The density of ZrSnSe2S2 (P-4) is to be brought to 3.59 g/cm³, within 0.01 g/cm³, by adjusting the biaxial strain in the (110) plane. Each setting is calculated with SevenNet-0 using SevenNet. Calculations are available only at the following settings: 0, +0.8, +1.6 and +2.4 %.

A first calculation at 0 % gives 3.63 g/cm³.

As the result to date is too high, and because stretching a crystal usually lowers its density, the search moves to +0.8 %. This gives 3.60 g/cm³.

The result agrees with the target of 3.59 g/cm³ within the tolerance, so the search stops here.